SiC (wurtzite): biaxial strain in the (0001) plane required for a target maximum zone-centre phonon frequency without LO shift

Calculations with PBE in Quantum ESPRESSO 7.5 serve to find the biaxial strain in the (0001) plane at which the maximum zone-centre phonon frequency without LO shift of SiC (wurtzite) equals 817 cm⁻¹ within 1 cm⁻¹. Calculations are available only at 0, +1, +2 and +3 %.

The initial run at +2 % yields 802 cm⁻¹. The value is too low, but one run cannot show the direction. A second run at +3 % gives 795 cm⁻¹. By a linear estimate from the last two runs, the target lies at about −0.1 %. The nearest setting, 0 %, yields 817 cm⁻¹. This lies within the tolerance, and the search ends after three runs.